This search goes through 9 crystals that contain gallium for a minimum direct gap of 2.62 eV, within 0.09 eV. rev-vdW-DF2 calculations in CP2K 2026.2 treat one candidate at a time. The structures used here are PBE relaxations. Candidates with their known mean atomic mass:

```
candidate     structure  mean atomic mass (u)
Ga2In3AsP4          R3m                    68
Al4Ga3BN8            Pm                    27
Ga3BSb4N8            Pm                    51
Al3GaIn2P2N4         P1                    42
ScAl2GaN4            Pm                    28
Ga2InN3              R3                    49
Sc4Ga3BN8            Pm                    32
AlGa2BN4             Cm                    29
Ga5InN6              R3                    46
```

Earlier results for crystals that contain gallium suggest that a higher mean atomic mass usually comes with a smaller minimum direct gap. The search uses this.

First: Al3GaIn2P2N4. Result: 1.41 eV.

Since the value is too low, Al4Ga3BN8 is tried next for its lower mean atomic mass of 27 u. It gives 2.99 eV.

The last two results, joined by a straight line, reach the target at a mean atomic mass of about 31 u. Of those left, Sc4Ga3BN8 (32 u) is closest. It gives 2.25 eV.

A straight line through the last two results puts the target at a mean atomic mass of about 30 u. AlGa2BN4 comes nearest among those left, at 29 u, and gives 2.64 eV.

That matches 2.62 eV within the tolerance. The search stops after four runs.